# Searching crystals of four elements for a target band gap

The task is to find, among 13 crystals of four elements, one with a band gap of 2.69 eV, to within 0.20 eV. Each candidate is calculated separately with HSE06 in VASP. Before these calculations, the structures had been relaxed with another method, PBE.

Each candidate's mean atomic mass is known from the start and appears in the following table.

```
candidate     structure  mean atomic mass (u)
YSc2InN4          I-4m2                  43.7
RbLaSn2O6        P4/mmm                  55.8
GaIn2As2N          P3m1                  77.2
Al4B4Sb5As3        P3m1                  61.5
ZrHf2GeO8            Cm                  54.1
BaCaTi2O6        P4/mmm                  36.9
AlAuAsI             R3m                 106.4
GaIn2SbP2          P3m1                  80.5
Al2In3Sb3As2        R3m                  91.4
Na2Sb2TeS3           Cm                  64.2
CsRbSr2Cl6         Amm2                  60.6
HfTiGe2O6          Pmm2                  46.8
Li2TiCu2S4        I-42m                  35.2
```

Earlier data on crystals of four elements show a tendency that helps here. Those with a higher mean atomic mass mostly have a smaller band gap, and the next candidate is chosen accordingly.

The first calculation, for Na2Sb2TeS3, gives a band gap of 1.43 eV. That is too low, so the next candidate has a lower mean atomic mass: HfTiGe2O6, with 46.8 u. It gives 2.61 eV. This is close enough to 2.69 eV, so this crystal is the answer to the search.